Among 8 crystals that contain selenium, the search looks for one with a density of 5.874 g/cm³ (within 0.070 g/cm³). Each candidate is calculated separately with HSE06 in VASP 6.6.1. Each candidate's mean atomic mass was available from the start and is listed below.

\begin{tabular}{lrr}
\hline
candidate & structure & mean atomic mass (u) \\
\hline
Al2TeSeS & Cc & 59 \\
SrSe & CsCl type & 83 \\
Zn3Se2S & P3m1 & 64 \\
InCdSbSe & R3m & 107 \\
Ga4Te5Se & P1 & 100 \\
MgGe2SeS2 & I4/mmm & 52 \\
In2TeSe & Fmmm & 109 \\
CaSe & rock salt & 60 \\
\hline
\end{tabular}

Earlier results for crystals that contain selenium show that those with a higher mean atomic mass mostly have a higher density. This guides the choice of candidates. First, Ga4Te5Se is calculated. Its density is 5.304 g/cm³. The last result is too low, so a crystal with a higher mean atomic mass is next: In2TeSe, whose mean atomic mass is 109 u. It gives 5.831 g/cm³. The search stops here, since this crystal is the one that was looked for.